The task: find, among 13 crystals of space group Cm that contain lead, a crystal whose Young's modulus is 77.3 GPa within 4.0 GPa. We run MACE-MPA-0 in MACE, one candidate at a time.

Here is the volume per atom of each candidate, as found in earlier calculations.

```
candidate      volume per atom (Å³)
Ge7SnPb4                       30.2
GeSn3Pb4                       37.4
Si2Ge2SnPb                     26.6
Si3Sn3Pb4                      32.4
GeSnPb3                        37.0
Si8GeSnPb2                     24.7
SrZr2PbO6                      15.1
Si8GeSn2Pb                     24.4
Si4GeSn2PbO16                  10.1
Zr2SnPb3O9                     15.0
Si4Ge4Sn3Pb                    26.3
Sn4Pb2Se5S                     28.1
Si10GePb                       22.1
```

In earlier results for crystals of space group Cm that contain lead, the Young's modulus was mostly lower where the volume per atom was larger. This tells us which candidate to try next. We start with Si3Sn3Pb4: 30.6 GPa. Below the target, so a smaller volume per atom is next: Si2Ge2SnPb with 26.6 Å³. Result: 54.2 GPa. Drawing a line through the last two points, the target sits near a volume per atom of 20.9 Å³. Si10GePb comes closest with 22.1 Å³ and gives 96.2 GPa. Fit a straight line to the last two results and the target falls at a volume per atom of roughly 24.1 Å³. We take Si8GeSn2Pb, with 24.4 Å³, and get 77.3 GPa. That matches the target 77.3 GPa within the tolerance, so this is the crystal we wanted.